## Finding the share of As replaced by Sb that gives AlInAsP (P3m1) a target density

For AlInAsP (P3m1), we search for the share of As replaced by Sb that gives a density of 4.369 g/cm³ within 0.010 g/cm³, using PET-OMat-S in UPET. A run is possible at 0, 33.3, 66.7 and 100 %, and at no setting in between or beyond.

The first run, at 0 %, gives 4.128 g/cm³. The search opens at the extreme setting, and the result falls short of the target. Settings on one side are all that is left, and the next run, at 66.7 %, yields 4.303 g/cm³. Drawing a straight line through the last two results, we expect the target at about 92 %. The run at 100 %, the nearest option, yields 4.374 g/cm³. That matches the target of 4.369 g/cm³ within the tolerance, and the search ends after three runs.